The aim is to find the biaxial strain in the (11-20) plane that brings the minimum optical phonon frequency of Ru (hcp) to 101.9 cm⁻¹, within 4.0 cm⁻¹. We answer this with EAM in LAMMPS 22 Jul 2025. The available settings are limited to -3.6, -2.4, -1.2 and 0 %.

Our starting point is −3.6 %, with a result of 91.8 cm⁻¹. The result at the extreme setting lies below the target, which leaves settings on a single side. Of these, −1.2 % is the next to run, and it returns 135.5 cm⁻¹.

Between −3.6 % and −1.2 %, where the target lies, we try −2.4 % and obtain 110.5 cm⁻¹. No setting meets the tolerance. The target of 101.9 cm⁻¹ lies between the results for −3.6 % and −2.4 %, which are neighbouring settings, but neither result falls within the tolerance. The closer of the two is −2.4 %, with 110.5 cm⁻¹. A linear interpolation between the two results reaches the target at about −3.0 %.